## Search over thickness of a film with (100) faces for a chosen net spin moment per atom of FeNi (C2/m)

Using PBEsol in VASP 6.6.1, I search for the thickness of a film with (100) faces that gives FeNi (C2/m) a net spin moment per atom of 1.66 μB, with a tolerance of 0.01 μB. In this workflow I am limited to the settings 4.1, 8.1, 12.2 and 16.2 Å.

I start at 16.2 Å, which gives 1.62 μB. Run one was made at the extreme setting and fell short of the target. With the remaining settings all on one side, 12.2 Å came next. Its result was 1.63 μB. The direction was right, but the step fell short, so the next run is at 8.1 Å. It yields 1.66 μB. That is within the tolerance, so the search stops here.